Here is a search problem. For Sr3HfTiO7 (I4mm), at which biaxial strain in the (001) plane does the in-plane stress come to 5.244 GPa within 0.600 GPa? The runs use PBEsol in Quantum ESPRESSO. Keep in mind that results can be obtained for -2.4, -1.2, +1.2 and +2.4 % only, so those are the settings we can check.

As a starting point we take −2.4 %, which gives −8.754 GPa. The value so far is too low. Since more stretching needs more tensile stress, the next setting should be +1.2 %. It gives 3.571 GPa. We moved in the right direction, just not far enough. The next run, at +2.4 %, gives 6.672 GPa. No setting meets the target. The neighbouring settings +1.2 % and +2.4 % give results on either side of 5.244 GPa, yet both miss the tolerance. Of the two, +2.4 % comes closest with 6.672 GPa. Drawing a straight line between them, we would expect the target at about +1.8 %.

Here is the complete list of runs, in the order in which they were done.

| strain (%) | in-plane stress (GPa) |
|---|---|
| −2.4 | −8.754 |
| 1.2 | 3.571 |
| 2.4 | 6.672 |